The task is to find the share of Sn replaced by Zr at which Sn3PbO8 (Cmmm) has a volume per atom of 12.98 Å³, to within 0.02 Å³. The calculations use PBEsol in VASP. Only the settings 0, 33.3, 66.7 and 100 % are available for runs.

Starting at 0 % gives 12.68 Å³.

The first result, taken at an end of the range, was too low. This leaves only one direction open. Running with 66.7 % gives 12.98 Å³.

This falls within the tolerance. The search is complete after two runs.